### Finding the strain along [0001] under uniaxial stress that sets the volume per atom of ZrTe (WC type)

The task is to find the strain along [0001] under uniaxial stress at which ZrTe (WC type) has a volume per atom of 24.348 Å³, within 0.010 Å³. Each trial is an r2SCAN+SOC calculation in the unnamed code. The settings at which a run can be made are -2.4, -1.2, 0, +1.2 and +2.4 %, and none besides.

The opening run is made at 0 %, and it returns 24.262 Å³. It is known that stretching a crystal usually gives it more volume. With the present result too low, that points us towards +1.2 %, and the calculation there gives 24.315 Å³.

Drawing a straight line through the two most recent results, we expect the target near +1.9 %. We therefore run at +2.4 %, the closest setting to hand, and obtain 24.375 Å³. No available setting meets the tolerance. The target, 24.348 Å³, falls between the results at the neighbouring settings +1.2 % and +2.4 %, and the nearer of them is +2.4 %, giving 24.375 Å³. Interpolating linearly between the two, we would reach the target at roughly +1.9 %.